Locating the pressure at which ZrN (rock salt) attains a prescribed volume per atom

For ZrN (rock salt), the aim is to find the pressure at which the volume per atom comes to 11.591 Å³ within 0.020 Å³. Calculations with PBEsol, carried out in Quantum ESPRESSO, settle the matter. Only the settings 0, 2.5, 5 and 7.5 GPa are open to calculation, which means that the value in question has to be located within this fixed set.

The search opens with a run at 7.5 GPa, which gives 11.495 Å³. It is known that pressure lowers the volume per atom. With the current value too low, this fixes the side on which the search must continue, and the run with 2.5 GPa returned 11.695 Å³. Drawing a straight line through the last two points, one expects the target near 5.1 GPa. The run at 5 GPa, the nearest setting to this, yields 11.593 Å³. The value is within the tolerance, so the search stops at this point.